Task: tune the thickness of a film with (11-20) faces until GaAlAs2 (R3m) has a mean nearest-neighbour distance of 2.4446 Å, within 0.0004 Å. All runs are PET-MAD-S 1.6 in UPET 0.3.1. The available settings are limited to 6, 10, 14 and 18 Å, and the answer must be sought among these.

The first run, at 10 Å, gives 2.4386 Å. Below target. A second run at 14 Å should show the direction. It gives 2.4417 Å. Good direction, too small a step. Going further to 18 Å gives 2.4445 Å. Close enough to 2.4446 Å, so we're done.